# Which of the sheets that contain selenium has the wanted electron affinity

Using CP2K 2026.2 with PBE, the electron affinity is calculated for one of 13 sheets that contain selenium after another, until one comes within 0.08 eV of 5.10 eV.

Earlier calculations already give the band gap for every candidate, as listed here.

```
candidate   band gap (eV)
Sn4TeSe4S3          0.686
Hf3Se2S4            1.117
TaSeSI2             1.327
Y2Te2Se             1.002
Sc2CdSe4            1.369
HfSe3               0.395
Hf2SnSe6            0.419
HfPtSe4             0.350
ZrSn2Se6            0.265
WMo3Se2S6           1.626
Ge4TeSe3            1.019
W3Te2Se4            1.348
ZnAl2Se4            1.016
```

In earlier results for sheets that contain selenium, the ones with a larger band gap mostly had a smaller electron affinity. This serves as a guide for the search.

The first crystal calculated is Hf2SnSe6. Its electron affinity is 5.53 eV. Too high. Moving to a larger band gap, the next choice is Sn4TeSe4S3 (0.686 eV), which yields 5.38 eV. The last two results, joined by a straight line, suggest a band gap of about 1.184 eV. Next is therefore Hf3Se2S4, at 1.117 eV, the nearest remaining candidate, giving 5.14 eV. This is the crystal that was being looked for, so the search ends here.